This search determined the share of Br replaced by I at which the Debye temperature of LiBr (rock salt) equalled 214.31 K within 3.00 K, using MACE-MPA-0 in MACE. The runs were restricted to the following settings: 0, 25, 50, 75 and 100 %.

The run at 25 % came first and gave 227.74 K. The result exceeded the target, but one run alone did not indicate the direction. A second run at 50 % gave 215.30 K. This lay within the tolerance, and no further settings were tried.